**Finding a crystal with a target Young's modulus among crystals of space group P3m1**

Which of 9 crystals of space group P3m1 has a Young's modulus of 57.8 GPa, within 4.0 GPa? The Young's modulus is computed one candidate at a time with CHGNet 0.3.0 in the chgnet package.

Earlier calculations give the mean nearest-neighbour distance of each candidate:

| candidate | mean nearest-neighbour distance (Å) |
|---|---|
| MgCd2O3 | 2.1107 |
| ZnSnN2 | 2.0588 |
| ZnGeN2 | 1.8900 |
| Si2Ge | 2.3927 |
| MgCo2O3 | 1.9946 |
| InAlN2 | 1.9691 |
| MgCoO2 | 1.9958 |
| ZnSiN2 | 1.7971 |
| FeCuSO | 2.0751 |

The choice uses a trend from earlier results for crystals of space group P3m1: where the mean nearest-neighbour distance is larger, the Young's modulus is mostly lower. First candidate FeCuSO, result 13.9 GPa. As the value fell short of the target, ZnGeN2, whose mean nearest-neighbour distance is smaller at 1.8900 Å, was calculated next and gave 110.8 GPa. Linear estimate: the target sits at a mean nearest-neighbour distance near 1.9912 Å. Of the remaining candidates, MgCo2O3 (1.9946 Å) is closest, giving 60.5 GPa. That is the one, so no further candidates need to be checked.